**The share of Nb replaced by W at which NbC (rock salt) reaches a chosen density of states near the Fermi level**

The task was to determine the share of Nb replaced by W that brings the density of states near the Fermi level of NbC (rock salt) to 0.446 states/eV per atom within 0.007 states/eV per atom. I used LAK in VASP for this. Before these calculations, the structures were relaxed with PBEsol. Runs are possible only at the following settings: 0, 37.5, 50, 87.5 and 100 %.

The starting point was 100 %, where the result was 0.469 states/eV per atom. With the extreme setting of the first run giving too high a result, every remaining candidate lay on a single side of it. Of these, 50 % was tried next, and the calculation returned 0.400 states/eV per atom. A linear estimate based on the last two runs gives about 83 %, so I took the nearest available setting, 87.5 %. It gave 0.451 states/eV per atom. With this result the target is met within the tolerance, after three runs.